This search targets an entropy at 298 K of 28.8 J/(K·mol of atoms) (within 1.0 J/(K·mol of atoms)) among 11 crystals with the rock-salt structure. I calculate candidates one by one with PET-OMAD-S in UPET. Below, the candidates are listed with their mean atomic mass, which is already known.

| candidate | mean atomic mass (u) |
|---|---|
| KF | 29.05 |
| KBr | 59.50 |
| CaS | 36.07 |
| ScP | 37.97 |
| KI | 83.00 |
| ScN | 29.48 |
| AlN | 20.49 |
| LiF | 12.97 |
| ZnO | 40.69 |
| KCl | 37.27 |
| RbF | 52.23 |

Earlier results for crystals with the rock-salt structure show that those with a higher mean atomic mass mostly have a higher entropy at 298 K. I use this trend to guide the choice of the next candidate.

I start with KCl, whose entropy at 298 K comes out as 42.1 J/(K·mol of atoms). With the result above the target, I move to AlN, whose mean atomic mass of 20.49 u is lower. The calculation gives 10.4 J/(K·mol of atoms). Drawing a straight line through the two most recent results, I place the target at a mean atomic mass of about 30.23 u. Among those left, ScN (29.48 u) lies nearest and gives 14.8 J/(K·mol of atoms). Too low. A crystal with a higher mean atomic mass comes next, namely CaS at 36.07 u, which gives 28.4 J/(K·mol of atoms). The value agrees with 28.8 J/(K·mol of atoms) within the tolerance, so this crystal is the answer to the search.